**Biaxial strain in the (001) plane required for a given volume per atom in TaCo6W (P4/mmm)**

For TaCo6W (P4/mmm), the biaxial strain in the (001) plane is varied until the volume per atom comes to 11.54 Å³ within 0.01 Å³. Method: PBEsol, program: VASP. Only the settings -0.8, 0, +0.8 and +1.6 % are available for calculation.

The first run is made at 0 %. Result: 11.35 Å³. Because stretching a crystal usually gives it more volume, and the value obtained so far is too low, the search was moved to +0.8 %. This run gave 11.45 Å³. The linear estimate is about +1.52 %. Nearest setting: +1.6 %. Result: 11.54 Å³. This is within the tolerance, and the search ends.